How I found the thickness of a film with (11-20) faces for a chosen work function in SrPdP (P6_3/mmc)

Here the goal is a work function of 3.517 eV for SrPdP (P6_3/mmc), to within 0.020 eV, by adjusting the thickness of a film with (11-20) faces. I did the calculations with r2SCAN+SOC in the unnamed code. The structures were relaxed beforehand with r2SCAN, not with the method used for these values. Keep in mind that I can only compute at 4.1, 6.1, 8.2 and 10.2 Å.

I started at 4.1 Å and got 3.131 eV. A run at one limit of the range gave a value that is too low. The search can only move inward from there. Next comes 8.2 Å, with a result of 3.529 eV. Since this is within the tolerance, I ended the search here.